**Search over strain along [0001] under uniaxial stress for the target uniaxial stress of AlFe2BiO6 (R3)**

The goal is the strain along [0001] under uniaxial stress that brings the uniaxial stress of AlFe2BiO6 (R3) to 3.371 GPa, with a tolerance of 0.400 GPa. The runs use PET-OMat-S in UPET. The available runs cover -3, -1.5, +1.5 and +3 % and no other settings.

We start at -1.5 % and obtain -2.510 GPa. Because more stretching needs more tensile stress, a result that is too low points to +1.5 % as the next setting. That run gives 2.451 GPa. We keep the direction and extend the step to +3 %. The result is 4.655 GPa. Both neighbouring settings, +1.5 % and +3 %, miss the tolerance, although their results lie on either side of the target of 3.371 GPa. Of the two, +1.5 % is closer, with 2.451 GPa. A linear estimate puts the target at about +2.1 %.